**A crystal with a target change in volume per atom from a set of bismuth-doped crystals**

Among 10 bismuth-doped crystals, we search for one with a change in volume per atom of 6.0 %, within 0.2 %. Candidates are calculated one at a time with SevenNet-0 in SevenNet 0.13.0. The distance to the site's neighbours of each candidate is known from earlier calculations:

```
candidate,crystal structure,defect,mean distance to neighbours (Å)
WSiC2,P3m1,"Bi-doped, cell of 32 atoms",2.25
LiMoC2,R-3m,"Bi-doped, cell of 28 atoms",2.34
Zr2TiN3,I4/mmm,"Bi-doped, cell of 30 atoms",2.49
Ti2NbAs2C,P3m1,"Bi-doped, cell of 24 atoms",2.89
MoSiC2,R3m,"Bi-doped, cell of 28 atoms",2.35
CoSbS,Pmn2_1,"Bi-doped, cell of 24 atoms",2.64
Si5GeC4,Cm,"Bi-doped, cell of 30 atoms",2.27
SrNb2PbO6,P4/mmm,"Bi-doped, cell of 40 atoms",3.05
CdO,rock salt,"Bi-doped, cell of 32 atoms",2.42
Sr3HfTi2O9,Cmmm,"Bi-doped, cell of 30 atoms",2.21
```

For bismuth-doped crystals, earlier results show that a larger distance to the site's neighbours mostly goes with a smaller change in volume per atom, and the choice of candidates follows this.

First, Bi-doped CdO is calculated: 1.7 %.

Since the value falls short of the target, Bi-doped Sr3HfTi2O9 follows, with a smaller distance to the site's neighbours (2.21 Å) and a result of 5.9 %.

The result is within tolerance, and the search ends with this crystal after two runs.